Calculations with LDA in GPAW 26.7.0, carried out for one candidate at a time, are used to find which of 14 crystals that contain indium has a minimum direct gap of 0.629 eV within 0.070 eV. All structures had been relaxed with PBE prior to the calculations reported here. Already known for all candidates is the mean atomic mass, shown in the table below.

| candidate | structure | mean atomic mass (u) |
|---|---|---|
| Ga2InN3 | Cm | 49.4 |
| Cs2InAuCl6 | Pmn2_1 | 79.0 |
| GaIn2BN4 | Cm | 45.8 |
| ScGa3In4N8 | Pm | 51.6 |
| Al2InN3 | Cm | 35.1 |
| Al3In2As3N8 | Pm | 40.5 |
| AlInO3 | R32 | 38.0 |
| AlIn3O6 | R3 | 46.7 |
| Al3InO6 | Pm | 29.2 |
| Sr2InSbN4 | C2/m | 58.5 |
| AlGaIn2P4 | P3m1 | 56.3 |
| GaInP2 | P3m1 | 61.6 |
| In2O3 | R-3c | 55.5 |
| YGaIn2O6 | R3 | 48.4 |

Among crystals that contain indium, a higher mean atomic mass has in earlier results mostly gone together with a smaller minimum direct gap, and the selection follows this relation.

Calculated first, AlIn3O6 has a minimum direct gap of 1.595 eV.

Since the result is too high, GaInP2 is chosen next for its higher mean atomic mass (61.6 u). Its calculation yields 0.336 eV.

Joining the two latest results by a straight line gives a mean atomic mass of roughly 58.1 u for the target. Among those left, Sr2InSbN4 (58.5 u) is nearest, and its result is 0.558 eV.

By a linear estimate, the target corresponds to a mean atomic mass of about 57.5 u. AlGaIn2P4, whose mean atomic mass of 56.3 u is nearest among the remaining candidates, yields 0.517 eV.

With AlGaIn2P4, the result moves away from the target, which shows that the mean atomic mass is not all that counts. The search is continued. Since the result is too low, ScGa3In4N8 is chosen next for its lower mean atomic mass (51.6 u). Its calculation yields 0.478 eV.

Contrary to the guide, the result for ScGa3In4N8 lies further from the target. The mean atomic mass alone does not decide the outcome, so the search proceeds. A result below the target calls for a crystal with a lower mean atomic mass. The next candidate, Ga2InN3 (49.4 u), gives 0.650 eV.

The result matches the target of 0.629 eV within the tolerance, so this is the crystal that was looked for.